The question was which of 13 films with (001) faces that contain tin comes to a surface energy of 1.33 J/m², within 0.04 J/m². I calculated the surface energy one candidate at a time with PBEsol in VASP. For each candidate, the mean nearest-neighbour distance is known from earlier calculations. Here they are:

| candidate | crystal structure | film | mean nearest-neighbour distance (Å) |
|---|---|---|---|
| IrSn4(001) | Ccce | 9.5 Å | 2.6426 |
| HfSnO4(001) | P2_1/c | 8.0 Å | 2.0025 |
| Cu2AuSn(001) | Cmcm | 8.8 Å | 2.6791 |
| Ni3Sn2Sb2(001) | C2/m | 5.1 Å | 2.5195 |
| MnAl2FeSn2(001) | P-4m2 | 6.0 Å | 2.5795 |
| Zn2Ni3Sn2(001) | C2/m | 14.1 Å | 2.4493 |
| PdSn(001) | Pnma | 6.3 Å | 2.6476 |
| AuPdSn6Bi2(001) | P2 | 17.6 Å | 2.8089 |
| SnAs(001) | rock salt | 17.2 Å | 2.7990 |
| HfSnSe4(001) | I4_1/a | 13.7 Å | 2.6221 |
| ZrSnO4(001) | I4_1/amd | 3.4 Å | 1.8212 |
| BaSn(001) | Cmcm | 9.5 Å | 3.2540 |
| PdSn4(001) | Ccce | 9.6 Å | 2.6915 |

In earlier results for films with (001) faces that contain tin, the ones with a larger mean nearest-neighbour distance mostly have a lower surface energy, so I picked candidates with that in mind.

My first choice was BaSn(001), and its surface energy turned out to be 0.60 J/m². This was too low, which called for a smaller mean nearest-neighbour distance. I chose Ni3Sn2Sb2(001) at 2.5195 Å, and the result was 0.81 J/m². The value fell short, so I went on to ZrSnO4(001), whose mean nearest-neighbour distance of 1.8212 Å is smaller. It came out at 1.44 J/m². From a straight line through the last two results I estimated a mean nearest-neighbour distance of about 1.9431 Å, and HfSnO4(001), at 2.0025 Å, was the closest one still untried. Its result was 1.52 J/m². The result for HfSnO4(001) moved away from the target, against the rule of thumb, so the mean nearest-neighbour distance is clearly not all that counts. I carried on with the search from there. Since the result was above the target, I moved to Zn2Ni3Sn2(001), with a larger mean nearest-neighbour distance of 2.4493 Å, and got 1.31 J/m². This is therefore the crystal the search was meant to find, reached after five runs.